This memo describes a search among 9 crystals that contain selenium for one with a band gap of 0.32 eV, within 0.03 eV. Candidates are calculated one by one with PBE in VASP 6.6.1. Earlier calculations provide the formation energy for each candidate. These values are given in the following table.

```
candidate,structure,formation energy (eV/atom)
GaSb3Te5Se,Pm,-0.1633
Ga2TeSe,P4/mbm,-0.3276
Pt2Sn2SeS7,Cm,-0.3829
Sc2BiSbTe4Se2,Pm,-0.7443
ScGe2Sb3Te4Se4,C222,-0.2704
Ge8Te3Se3S2,Pmm2,-0.1297
CdSe,zinc blende,-0.6227
AgAsSe2,P4/mmm,-0.0120
Pb3SeS2,P3m1,-0.3940
```

The selection relies on a trend seen in earlier results for crystals that contain selenium: those with a higher formation energy mostly have a smaller band gap. The search begins with GaSb3Te5Se. Its band gap is calculated as 0.00 eV. Since the result falls short of the target, the next candidate should have a lower formation energy. This is Pt2Sn2SeS7 (-0.3829 eV/atom), which gives 0.74 eV. Drawing a straight line through the two most recent results gives a formation energy of roughly -0.2583 eV/atom. Among those left, ScGe2Sb3Te4Se4 (-0.2704 eV/atom) is nearest and yields 0.00 eV. The linear estimate based on the last two results corresponds to a formation energy of approximately -0.3190 eV/atom. The next candidate is therefore Ga2TeSe, with -0.3276 eV/atom, which gives 0.33 eV. The crystal sought has thus been found after four runs.